The aim is to find the biaxial strain in the (001) plane at which the strain normal to the plane of Nb3W4Mo (Cmm2) reaches 1.932 %, within 0.200 %. This is determined by calculations with PBE in VASP 6.6.1. Runs can be performed at -2, -1, +1 and +2 %, and at no other setting.

Run 1 is made at −1 % and gives 1.015 %. It is known that a crystal that is stretched in a plane usually gets thinner across it. As the value was too low, the search moved to −2 %, and the result was 2.037 %. This is within the tolerance, and the search was stopped after two runs.